The pressure is sought at which HfSi3Ge2C2 (P3m1) has a lattice parameter a of 3.195 Å, to within 0.006 Å. The lattice parameter a is calculated with PBE using GPAW 26.7.0. Runs can be performed at 0, 3, 6 and 12 GPa, and at no other setting.

Run 1 is made at 0 GPa and gives 3.224 Å. It is known that pressure usually shortens the lattice parameters. As the value was too high, the search moved to 3 GPa, and the result was 3.194 Å. This meets the target: at 3 GPa, the value is 3.194 Å, found after two runs. Interpolation between the runs gives about 2.90 GPa as the setting for exactly 3.195 Å.